Task: among 10 films that contain strontium, find one with a surface energy of 0.487 J/m² ± 0.030 J/m². Candidates are calculated one by one with PET-OMat-S+D3(BJ) in UPET 0.3.1. For reference, the mean nearest-neighbour distance of each candidate, known from previous calculations, is tabulated here.

```
candidate	crystal structure	film	mean nearest-neighbour distance (Å)
BaSrO2(11-20)	R-3m	7.6 Å	2.42
SrAgAs(11-20)	P6_3/mmc	6.7 Å	2.77
SrSb2O6(11-20)	P-31m	10.7 Å	2.03
K5Sr2As3(100)	I4/mmm	8.1 Å	3.26
SrZnO2(001)	Pnma	5.6 Å	2.03
SrAlGaSe4(101)	P4/nbm	9.6 Å	2.46
Sr3P2(10-10)	P-3m1	4.4 Å	2.93
Sr2HfO4(010)	Pbam	15.5 Å	2.19
Sr2TiSnO6(100)	I4/m	11.2 Å	2.06
SrSiN2(010)	P2_1/c	7.3 Å	1.90
```

In earlier results for films that contain strontium, the surface energy is mostly lower where the mean nearest-neighbour distance is larger. This was taken as a guide for the search among films that contain strontium.

SrSb2O6(11-20) is calculated first: 1.405 J/m².

This is too high, so a crystal with a larger mean nearest-neighbour distance is taken next: K5Sr2As3(100), with 3.26 Å. It gives 0.485 J/m².

Result accepted: K5Sr2As3(100), with 0.485 J/m² against a target of 0.487 J/m², after two runs in all.